The question is which thickness of a film with (11-20) faces brings the band gap of BN (wurtzite) to 3.982 eV, within 0.070 eV. It is answered with WC in SIESTA 5.4.2. Structure relaxation was done with PBE prior to the calculations listed here. The data set covers 3.8, 6.4, 8.9 and 11.5 Å and no other settings.

At 8.9 Å, the first run gives 3.798 eV.

The result is below the target. A second run at 3.8 Å shows the direction. It gives 2.126 eV.

The last step went the wrong way. The next run is at 11.5 Å, on the other side. It gives 3.965 eV.

This matches the target of 3.982 eV within the tolerance. The search stops after three runs.